It is to be determined at which pressure a lattice parameter c of 4.68 Å ± 0.01 Å is obtained for SiO2 (C2). PBE calculations are run in VASP 6.6.1 for this. Runs can be performed at the following settings only: 0, 2.5, 5 and 10 GPa.

The first run is made at 5 GPa, and 4.82 Å is obtained.

It is known that pressure usually shortens the lattice parameters. With the current value too high, the search was therefore moved to 10 GPa, which gave 4.68 Å. Since the tolerance is satisfied, the search stops at this point, after two runs.